To find the biaxial strain in the (001) plane that gives MgGeN2 (Pna2_1) a band gap of 2.246 eV (within 0.030 eV), I ran a series of PBEsol calculations in VASP. The set of settings is fixed at 0, +1, +2 and +3 %, and runs outside that set are not possible.

The first run, at 0 %, gives 2.764 eV.

At an end of the range, the first value was too high. There is nothing further out to try, so the search steps inward to +1 %, where the value is 2.595 eV.

From a straight line through the two most recent results, the target should be at about +3.1 %. The run at +3 %, as close as possible to that, gives 2.259 eV.

That falls within the tolerance around the target, which ends the search.